For HfN (rock salt), the goal is a longitudinal speed of sound of 5.77 km/s within 0.20 km/s, and PET-OMAD-S calculations in UPET 0.3.1 are used to find the share of Hf replaced by Sc that achieves it. Runs were possible at 0, 25, 50, 75 and 100 % and at no other settings, which limits the question to these points.

The search opens with a run at 25 %, which gives 6.31 km/s. The value is too high. Because one run cannot indicate the direction, a second one at 50 % is needed, and it gives 7.03 km/s. Drawing a straight line through the last two results places the target near 6 %. The run at 0 %, the nearest possible setting, gives 5.82 km/s. This lies within the tolerance, so the search ends here.

The following table summarizes each of the runs described above, listed in the order they were made.

```
share replaced (%)  longitudinal speed of sound (km/s)
25                                                6.31
50                                                7.03
0                                                 5.82
```